Question: which of these 11 crystals of three elements reaches an effective hole mass of 0.30 mₑ, within 0.02 mₑ? We answer it with PBE+D3 in PySCF, one candidate per run. Structure relaxation was a separate step. It used another method, PBE+D3(BJ).

Earlier calculations provide one more number per candidate, the band gap. See the table.

```
candidate,structure,band gap (eV)
Ga4Te3S,P3m1,0.425
GaInS2,Pm,0.982
SnPb3I8,P2/m,1.999
Ga4SeS3,P3m1,1.320
In2SeS,P-3m1,0.525
In4Se3S,Cm,0.403
Bi3SbS6,R3m,0.452
HgSnS3,R-3,0.523
GaInS2,P-6m2,0.971
Sb3AsSe3,R3m,0.715
In2SeS,P6_3mc,0.532
```

We use a trend from earlier results. In crystals of three elements, a larger band gap usually comes with a larger effective hole mass.

We start with Bi3SbS6. Its effective hole mass comes out as 0.33 mₑ.

This is too high. So we pick a crystal with a smaller band gap: In4Se3S, with 0.403 eV. It gives 0.15 mₑ.

This falls short. We try Ga4Te3S, with a larger band gap of 0.425 eV. It gives 0.29 mₑ.

The search ends here, after three runs. This is the crystal we looked for.